To find which of 10 films that contain tin has a minimum direct gap of 1.27 eV within 0.07 eV, I calculated the minimum direct gap for one candidate at a time with PBE in VASP 6.6.1. Previous calculations have already provided the mean nearest-neighbour distance of all candidates, as shown here:

```json
[
  {"candidate": "CaMg2Sn2S5(100)", "crystal structure": "I4/mmm", "film": "8.0 Å", "mean nearest-neighbour distance (Å)": 2.5907},
  {"candidate": "Li2SnN2(10-11)", "crystal structure": "P-3m1", "film": "5.1 Å", "mean nearest-neighbour distance (Å)": 2.1235},
  {"candidate": "MgSnAs2(110)", "crystal structure": "I-42d", "film": "6.5 Å", "mean nearest-neighbour distance (Å)": 2.6118},
  {"candidate": "TiSnPb2O6(100)", "crystal structure": "I4/m", "film": "8.5 Å", "mean nearest-neighbour distance (Å)": 2.0566},
  {"candidate": "Sr2TiSnO6(100)", "crystal structure": "P4/mbm", "film": "8.5 Å", "mean nearest-neighbour distance (Å)": 2.0507},
  {"candidate": "Zr2SiSnO8(100)", "crystal structure": "I-4m2", "film": "3.4 Å", "mean nearest-neighbour distance (Å)": 1.8538},
  {"candidate": "CdSnO3(001)", "crystal structure": "C2/m", "film": "7.2 Å", "mean nearest-neighbour distance (Å)": 2.0714},
  {"candidate": "Sn2Sb2Se5(010)", "crystal structure": "Cm", "film": "8.9 Å", "mean nearest-neighbour distance (Å)": 2.7479},
  {"candidate": "MgSnN2(11-20)", "crystal structure": "P3m1", "film": "8.6 Å", "mean nearest-neighbour distance (Å)": 2.0335},
  {"candidate": "SnTe(001)", "crystal structure": "rock salt", "film": "12.8 Å", "mean nearest-neighbour distance (Å)": 2.9864}
]
```

Among films that contain tin, a larger mean nearest-neighbour distance has mostly gone together with a smaller minimum direct gap in earlier results, and we can use that to pick candidates.

The first candidate is SnTe(001), and its minimum direct gap comes out at 0.53 eV. We are below the target, so I chose MgSnAs2(110), which has a smaller mean nearest-neighbour distance (2.6118 Å). The calculation gives 0.61 eV. To bring the value up, the next candidate needs a smaller mean nearest-neighbour distance. That is Li2SnN2(10-11), with 2.1235 Å, which gives 1.32 eV. So this crystal is the one, found after three runs.